The question: which of 11 crystals of space group Pm-3 has a maximum zone-centre phonon frequency without LO shift of 196 cm⁻¹, within 6 cm⁻¹? The maximum zone-centre phonon frequency without LO shift is calculated with SevenNet-l3i5 in SevenNet, for one candidate at a time.

We start from the mean atomic mass, which is known for all candidates:

```
candidate,mean atomic mass (u)
V6FePt,70
AlInMo6,90
V6NiSn,60
InW6Sn,167
V6AlAs,51
V6NiGe,55
Ta6AuPd,174
Ta6FeNi,150
Ta6AgAu,174
V6NiSi,49
Mn6FeNi,56
```

Earlier results for crystals of space group Pm-3 show a pattern. Those with a higher mean atomic mass mostly have a lower maximum zone-centre phonon frequency without LO shift. This guides our choice.

1. V6NiSi comes first. Its maximum zone-centre phonon frequency without LO shift is 324 cm⁻¹.
2. This is above the target. Next comes InW6Sn, whose mean atomic mass is higher: 167 u. It gives 220 cm⁻¹.
3. That is too high. So we pick a crystal with a higher mean atomic mass: Ta6AuPd, whose mean atomic mass is 174 u. It gives 199 cm⁻¹.

The search ends here. This crystal is the one.